We determine the share of S replaced by Se for which the lattice parameter c of Cu2ZnSnS4 (I-4) comes to 11.05 Å, within 0.03 Å, by a sequence of calculations with PET-OMAD-S+D3(BJ) in UPET. At settings other than 0, 25, 50, 75 and 100 %, no runs could be done.

A first run is made at 0 %. It gives 10.63 Å.

At the outermost setting the first result falls short of the target. The remaining candidates all lie on one side of it, so 50 % follows, with the result 10.89 Å.

A straight line fitted through the two latest points meets the target near 81 %. The closest setting available, 75 %, yields 11.03 Å.

The result therefore agrees with the target of 11.05 Å within the tolerance, and no further run is needed.